We determine, through calculations with PET-OMat-S in UPET 0.3.1, the share of In replaced by Mg at which the lattice parameter a of CaIn2Si2 (P4mm) equals 4.363 Å within 0.005 Å. Because the runs could be performed only at 0, 8.33, 12.5 and 25 %, the search for the wanted value is restricted to these settings.

A first calculation at 0 % gives 4.467 Å. With the first run at a limit of the range and its value too high, the search could move in one direction only. It turned next to 8.33 %, and the result was 4.429 Å. Following a linear estimate of about 22.8 % from the last two runs, we take the closest available setting, 25 %, which gives 4.361 Å. That is close enough to the target of 4.363 Å, and the search is complete after three runs.